Using PBEsol in SIESTA, the electron affinity is calculated for candidates from 9 sheets that contain bromine in turn until one lies within 0.100 eV of 4.308 eV. Earlier calculations provide the mean nearest-neighbour distance of all candidates. They are collected in the table below.

```
candidate,mean nearest-neighbour distance (Å)
Mg4IBr7,2.71
BiBr3,2.89
HfBrN,2.32
TiBrN,2.20
CrCoS2Br2,2.32
Mg4I5Br3,2.80
MnBr2,2.66
ZrBrN,2.34
SnPbI2Br2,3.07
```

The candidates are sheets that contain bromine. For such sheets that contain bromine, earlier results link a larger mean nearest-neighbour distance with a smaller electron affinity in most cases. The choice relies on this link.

The first calculation, for CrCoS2Br2, yields an electron affinity of 5.393 eV.

The result is too high, so the next candidate has a larger mean nearest-neighbour distance: MnBr2, at 2.66 Å. It gives 4.301 eV.

This crystal is the one that was looked for, and the search ends here.